To locate the biaxial strain in the (0001) plane that brings the electronic permittivity of BAs (wurtzite) to 9.635 (tolerance 0.010), we carried out a series of PBE calculations with VASP 6.6.1. Calculations are available only at the following settings: -2, -1, 0, +1 and +2 %.

An initial calculation at 0 % yields 9.684.
This lies above the target. A second run at +2 %, needed to determine the direction of change, yields 9.826.
A linear estimate from the last two results places the target near -0.7 %. At the closest available setting, -1 %, we obtain 9.635.
The tolerance is thus satisfied, and the search terminates after three runs.